Calculations with PBEsol, run in VASP, are used to find the biaxial strain in the (010) plane at which MnFeNi5Pd (Immm) has a maximum atomic spin moment of 3.27 μB to within 0.01 μB. No settings other than -1.2, 0, +1.2 and +2.4 % are available for calculation.

At +2.4 %, the first result is 3.36 μB. The first run used a setting at one end of the available range, and its value was too high. Only settings on one side therefore remain, and the next is 0 %, which gives 3.27 μB. That is close enough to 3.27 μB, and the search finishes here.